Target for NbN (NiAs type): density of 8.05 g/cm³, tolerance 0.03 g/cm³. The setting varied is share of N replaced by C. Calculations use PBEsol in Quantum ESPRESSO. We can compute at 0, 33.3, 66.7, 83.3 and 100 %, and at no setting in between.

First run at 100 % gives 7.94 g/cm³. Too low on the first run, which already used an extreme setting. The search can only continue on the opposite side. 66.7 % gives 8.14 g/cm³.

The last two runs put the target at about 82 % on a straight line. The closest setting, 83.3 %, gives 8.04 g/cm³. Close enough to the target of 8.05 g/cm³. Search finished.

The table below lists every run from this entry in order of execution.

| share replaced (%) | density (g/cm³) |
|---|---|
| 100 | 7.94 |
| 66.7 | 8.14 |
| 83.3 | 8.04 |